Task: find, among 10 crystals of space group Immm that contain carbon, a crystal whose formation energy is −0.48 eV/atom (tolerance 0.02 eV/atom). Method: PET-OMat-S, program: UPET 0.3.1, one candidate per run.

Previous calculations provide the mean nearest-neighbour distance of all candidates. They are collected in the following table.

```json
[
  {"candidate": "Hf2TaC3", "mean nearest-neighbour distance (Å)": 2.276},
  {"candidate": "Hf2NbC3", "mean nearest-neighbour distance (Å)": 2.288},
  {"candidate": "Hf2VC3", "mean nearest-neighbour distance (Å)": 2.217},
  {"candidate": "LiC", "mean nearest-neighbour distance (Å)": 1.729},
  {"candidate": "Sc3FeC4", "mean nearest-neighbour distance (Å)": 1.874},
  {"candidate": "Ti2TaC3", "mean nearest-neighbour distance (Å)": 2.182},
  {"candidate": "Sc3RuC4", "mean nearest-neighbour distance (Å)": 1.887},
  {"candidate": "Ta6NbC7", "mean nearest-neighbour distance (Å)": 2.231},
  {"candidate": "TiNb2C3", "mean nearest-neighbour distance (Å)": 2.209},
  {"candidate": "HfTa2C3", "mean nearest-neighbour distance (Å)": 2.253}
]
```

Within crystals of space group Immm that contain carbon, earlier results show that candidates with a larger mean nearest-neighbour distance mostly have a lower formation energy. The next candidate is chosen accordingly. First candidate: Hf2NbC3, with −0.87 eV/atom. Too low. Next is a crystal with a smaller mean nearest-neighbour distance, namely Sc3RuC4 (1.887 Å), which gives −0.51 eV/atom. From the last two results, a straight line places the target near a mean nearest-neighbour distance of 1.854 Å. Nearest among those left: Sc3FeC4 (1.874 Å). Result: −0.49 eV/atom. The result is within the tolerance, so this is the crystal that was looked for.